Finding a target longitudinal speed of sound for Ge (diamond) by varying the share of Ge replaced by Si

We want to find the share of Ge replaced by Si at which Ge (diamond) has a longitudinal speed of sound of 8.10 km/s, allowing 0.20 km/s either way. Each run is a calculation with MACE-MPA-0 in MACE. Runs are available at 0, 25, 62.5, 87.5 and 100 % and at no other settings.

The first run, at 87.5 %, gives 7.39 km/s. We are below the target, so we need a second point to see the trend. At 100 % we get 8.16 km/s.

This is close enough: 100 % gives 8.16 km/s, so the target of 8.10 km/s is met after two runs. If we interpolate between our runs, the setting that gives exactly 8.10 km/s is about 99.0 %.